**Matching a target volume per atom among crystals of space group R-3m**

Using PET-MAD-S 1.6 in UPET 0.3.1, we calculate the volume per atom of 10 crystals of space group R-3m one after another until one reaches 9.6 Å³ within 0.7 Å³. Each candidate's mean atomic mass, known in advance, appears in the table below.

\begin{tabular}{lr}
\hline
candidate & mean atomic mass (u) \\
\hline
TaSiB2 & 57.66 \\
Ag2ClF & 67.55 \\
CaAs2C & 50.48 \\
Sc5Al3N8 & 26.11 \\
BaPbCl2F2 & 75.57 \\
Mg4SiGe & 32.99 \\
AgInTe2 & 119.47 \\
ZnPbS2 & 84.17 \\
LiAlO2 & 16.48 \\
LaTaP2Cl2 & 75.45 \\
\hline
\end{tabular}

Among crystals of space group R-3m, a higher mean atomic mass mostly goes with a larger volume per atom in earlier results. We use this trend to choose the next candidate.

A first calculation for CaAs2C gives 29.3 Å³. To bring the value down, we select LiAlO2, whose mean atomic mass of 16.48 u is lower, and obtain 8.0 Å³. The last two results place the target at a mean atomic mass of about 19.03 u on a straight line. Nearest among the remaining crystals is Sc5Al3N8 (26.11 u), which gave 10.1 Å³. The result identifies this crystal as the one sought.